### Finding the biaxial strain in the (11-20) plane at which MgHCl (P6_3/mmc) reaches a target minimum direct gap

Problem: for MgHCl (P6_3/mmc), which biaxial strain in the (11-20) plane brings the minimum direct gap to 6.561 eV within 0.009 eV? Each trial is a GLLB-SC calculation in GPAW 26.7.0. The structures had been relaxed beforehand with a different method, r2SCAN. The available settings are limited to 0, +0.75, +1.5 and +2.25 %.

We begin at 0 % and obtain 6.694 eV. Too high already at the end setting: this leaves only the settings on one side. Trying +1.5 % next gives 6.567 eV. This is within the tolerance, and the search stops here, after two runs.